### Adjusting the pressure to reach a required lattice parameter a of Al (fcc)

The question is at which pressure the lattice parameter a of Al (fcc) reaches 3.926 Å, within 0.006 Å. This is answered by calculations with MEAM in LAMMPS 22 Jul 2025. It should be kept in mind that calculations are possible at 0, 3, 6 and 9 GPa and at no other settings.

The initial run was done at 0 GPa and yields 4.045 Å. The value so far is too high. Since pressure usually shortens the lattice parameters, the next run uses 6 GPa, which gives 3.958 Å.

A straight line through the last two runs reaches the target at about 8.2 GPa. The nearest available setting is 9 GPa, which gives 3.923 Å. The result is close enough to the target of 3.926 Å, and three runs were needed in total.